This search examines 12 crystals of space group Fddd for a band gap of 1.57 eV, with a tolerance of 0.20 eV. Each candidate is calculated individually with PBEsol, using VASP.

For all candidates, the mean atomic mass is available in advance, as shown below.

\begin{tabular}{lr}
\hline
candidate & mean atomic mass (u) \\
\hline
CO2 & 14.67 \\
In2Ru & 110.24 \\
SnO2 & 50.24 \\
GeO2 & 34.88 \\
Co2B & 42.89 \\
SiO2 & 20.03 \\
Cs2LiVS4 & 56.49 \\
HfSi2 & 78.22 \\
Cs2NbCuSe4 & 92.27 \\
LiH2N & 5.74 \\
VSi2 & 35.70 \\
NbSn2 & 110.11 \\
\hline
\end{tabular}

Earlier results for crystals of space group Fddd show that those with a higher mean atomic mass mostly have a smaller band gap. This guides the choice of candidates.

The first calculation, for NbSn2, gives 0.00 eV. Since the result is too low, the search moves to a lower mean atomic mass. The candidate HfSi2, whose mean atomic mass is 78.22 u, gives 0.00 eV. This is too low, so a crystal with a lower mean atomic mass is taken next. The choice is SnO2, with a mean atomic mass of 50.24 u, and it gives 2.00 eV. A linear estimate from the last two results places the target near a mean atomic mass of 56.26 u. The nearest remaining candidate is Cs2LiVS4, with 56.49 u, which yields 1.57 eV. The target is met by Cs2LiVS4, whose calculated value is 1.57 eV.